The density of states near the Fermi level was to come to 0.46 states/eV per atom, within 0.05 states/eV per atom, for one of 13 crystals that contain scandium. The candidates were calculated singly with PBE in Quantum ESPRESSO.

Earlier calculations had already given the mean nearest-neighbour distance of every candidate. These values are listed below.

| candidate | structure | mean nearest-neighbour distance (Å) |
|---|---|---|
| ScAgC2 | P4/nmm | 1.81 |
| ScCd3 | P6_3/mmc | 3.07 |
| Sc2CO | P-6m2 | 2.20 |
| ScZr3Si4 | Imm2 | 2.60 |
| Sc3NiBC3 | Cm | 1.89 |
| LiSc2Pt | Heusler | 2.86 |
| LiScCu2O4 | P4/mmm | 2.02 |
| Sc3CoC4 | Immm | 1.87 |
| ScInO3 | cubic perovskite | 2.20 |
| YScTi2O6 | P-3m1 | 2.04 |
| ScS | rock salt | 2.61 |
| LaSc2 | cubic Laves | 3.37 |
| La3ScIn2 | P-3m1 | 3.30 |

For crystals that contain scandium, a larger mean nearest-neighbour distance had mostly gone with a higher density of states near the Fermi level in earlier results, and this was used to decide which candidate to try.

The search began with LaSc2, which gave 3.66 states/eV per atom. Being too high, the result pointed to a smaller mean nearest-neighbour distance. Sc3CoC4 (1.87 Å) was calculated next and gave 0.38 states/eV per atom. Drawing a straight line through the last two results gave a mean nearest-neighbour distance of about 1.91 Å. Sc3NiBC3, at 1.89 Å, was closest among those left and gave 0.39 states/eV per atom. The result was too low. Next came LiScCu2O4, with a larger mean nearest-neighbour distance of 2.02 Å, which gave 0.20 states/eV per atom. Against the rule of thumb, LiScCu2O4 took the result further from the target. The mean nearest-neighbour distance was clearly not the only factor, and the search continued. Since the value fell short of the target, Sc2CO, with its larger mean nearest-neighbour distance of 2.20 Å, was taken next, giving 0.06 states/eV per atom. With Sc2CO, the result moved away from the target despite its mean nearest-neighbour distance. The rule of thumb did not hold here, and the search went on. Since the value fell short of the target, ScZr3Si4, with its larger mean nearest-neighbour distance of 2.60 Å, was taken next, giving 0.45 states/eV per atom. This crystal met the target within the tolerance, so the search ended here.